Aim: among 15 crystals that contain copper, find one with a density of 7.902 g/cm³, within 0.100 g/cm³. Candidates are calculated one by one with PBEsol in Quantum ESPRESSO 7.5. Candidates with their known mean atomic mass:

| candidate | mean atomic mass (u) |
|---|---|
| GaCuO2 (P6_3/mmc) | 41.32 |
| V2Co3Cu3 (C2/m) | 58.67 |
| NiCu9Pt2 (P4/mmm) | 85.06 |
| YGaCu2O4 (P-3m1) | 43.71 |
| BaCuSF (P4/nmm) | 62.98 |
| Ti2Cu3Ag (P3m1) | 65.71 |
| SrCu5 (P6/mmm) | 67.56 |
| CuSnPF (P4/mmm) | 58.06 |
| BaCu2O2 (I4_1/amd) | 59.28 |
| ScGaCu2O4 (R-3m) | 38.22 |
| Al4Cu5Ir (C2/m) | 61.79 |
| Tl3Cu5O4 (C2) | 82.91 |
| Mn2NiCuSb2 (R3m) | 79.27 |
| Y3FeCu (P6_3/m) | 77.22 |
| CuRhO2 (R-3m) | 49.61 |

Guide for the search: in crystals that contain copper, earlier results pair a higher mean atomic mass mostly with a higher density.

Run 1: SrCu5. Result 7.372 g/cm³. Since the value is below the target, Y3FeCu follows, with its higher mean atomic mass of 77.22 u. It gives 5.827 g/cm³. The result for Y3FeCu moved away from the target, against the rule of thumb. The mean atomic mass is not all that counts. Being below the target, this result points to a crystal with a higher mean atomic mass. NiCu9Pt2, whose mean atomic mass is 85.06 u, gives 11.889 g/cm³. A linear estimate through the last two points gives a mean atomic mass of about 79.90 u. Candidate Mn2NiCuSb2 (79.27 u) is nearest and gives 7.669 g/cm³. The last two results, joined by a straight line, place the target near a mean atomic mass of 79.59 u. Of the remaining candidates, Tl3Cu5O4 (82.91 u) is closest. Result 7.933 g/cm³. That matches the target within tolerance. The search ends with this crystal.